Adjustment of share of As replaced by P to reach a set lattice parameter a for GaIn5Sb3As3 (Pm)

For GaIn5Sb3As3 (Pm), the share of As replaced by P giving a lattice parameter a of 7.656 Å, to within 0.005 Å, was sought through a series of calculations with PET-MAD-S 1.6 in UPET. The available settings were limited to 0, 33.3, 66.7 and 100 %, and no runs were made at other values.

At 0 %, the starting point, the result was 7.692 Å. The value from the first run was too high, and that run had already used a setting at the limit of the range. This left settings on one side only. The run with 33.3 % gave 7.659 Å. The target of 7.656 Å was thereby met within the tolerance, and the search ended after two runs.